A search for a wanted transverse speed of sound among crystals that contain antimony

Which of 14 crystals that contain antimony has a transverse speed of sound of 1.19 km/s, within 0.08 km/s? Calculations in UPET 0.3.1 with PET-OMat-S answer this, one candidate after another. The mean nearest-neighbour distance of every candidate is known from earlier calculations. It is shown below.

\begin{tabular}{lr}
\hline
candidate & mean nearest-neighbour distance (Å) \\
\hline
KSbSO2 (P4mm) & 2.24 \\
ErY3Ni4Sb4 (P-43m) & 2.74 \\
NaHgSb (P4/nmm) & 3.09 \\
Al3SbAsP (Imm2) & 2.49 \\
InPd2Sb (P4/mmm) & 2.91 \\
AlInBSb3 (Cc) & 2.47 \\
Pd3Sn2Sb2 (Cm) & 2.74 \\
Al4Sb3As (R3m) & 2.61 \\
GaIn2Sb3 (I-4m2) & 2.79 \\
Li6Sb2SeS5 (P1) & 2.49 \\
LiMgSb (P6\_3mc) & 2.86 \\
GaIn4Sb2As3 (Cm) & 2.65 \\
Al5SbAs3P (Cm) & 2.47 \\
AlIn2Sb2As (P3m1) & 2.67 \\
\hline
\end{tabular}

Earlier results for crystals that contain antimony help here. In them, mean nearest-neighbour distance and transverse speed of sound mostly move in opposite directions. The choice of candidate follows from this.

First, GaIn4Sb2As3 is calculated. Its transverse speed of sound is 2.11 km/s. This is above the target. A larger mean nearest-neighbour distance should help. InPd2Sb has a mean nearest-neighbour distance of 2.91 Å, and its result is 1.17 km/s. This is within the tolerance of the target. This crystal is the one we were looking for.